### Searching crystals of space group P-4m2 for a target mean nearest-neighbour distance

Calculations with PBEsol in GPAW 26.7.0 are run on one candidate at a time to find which of 15 crystals of space group P-4m2 has a mean nearest-neighbour distance of 2.58 Å, within 0.04 Å. Each candidate's mean atomic mass was already known, and these values are collected below.

```
candidate,mean atomic mass (u)
TaAlO4,45
AlBiSb2,120
Li3MgIn4,63
CaZnO2,34
Fe2Co3Pt3,109
AlBAs2,47
HfGeO4,53
Pb2SeS,131
HfSn3O8,55
Y2AgAuSb4,121
SiGe2Sn,73
ZrGeO4,38
NiPd2PtSi2,87
Sr3Sc3In2C2,65
LuNbO4,55
```

For crystals of space group P-4m2, earlier results show that the mean atomic mass and the mean nearest-neighbour distance mostly rise together, with a higher mean atomic mass usually meaning a larger mean nearest-neighbour distance. This pattern guided which candidates were tried.

1. A first calculation, for TaAlO4, returns 1.91 Å.
2. The value falls short, so Fe2Co3Pt3 is calculated next, as its mean atomic mass of 109 u is higher. This gives 2.57 Å.

This crystal is therefore the one the search was looking for, found after two runs.